**Picking a crystal by its formation energy among crystals that contain tantalum**

So we have 11 crystals that contain tantalum to pick from. Target formation energy: -0.61 eV/atom, tolerance 0.09 eV/atom. Calculations are PBE in Quantum ESPRESSO, one crystal at a time. Each candidate has a known mean nearest-neighbour distance from earlier calculations. They are listed below.

\begin{tabular}{lr}
\hline
candidate & mean nearest-neighbour distance (Å) \\
\hline
TaRu (CsCl type) & 2.7468 \\
ZrTa4WC6 (P3m1) & 2.2311 \\
TiTa2CN2 (Cm) & 2.0884 \\
ScTaPd2Si2 (R3m) & 2.5596 \\
TaWSi (Ima2) & 2.5684 \\
Ta2Al3C4 (P6\_3/mmc) & 2.0600 \\
Ta2NbSi6 (C222) & 2.5825 \\
Li2MgTa2O7 (I4/mmm) & 2.0336 \\
Cs2TaNbO6 (P4/mmm) & 2.2397 \\
ScTaO4 (Cmc2\_1) & 1.9693 \\
TiTaAl6 (C2/m) & 2.7129 \\
\hline
\end{tabular}

For crystals that contain tantalum, a larger mean nearest-neighbour distance mostly goes with a higher formation energy. That is what earlier results show. So it guides our choice. For Ta2NbSi6, the formation energy is -0.50 eV/atom. That's our starting point. The value is too high, so we move to a smaller mean nearest-neighbour distance. We take ScTaPd2Si2 (2.5596 Å) and get -0.58 eV/atom. This crystal fits. The search ends here.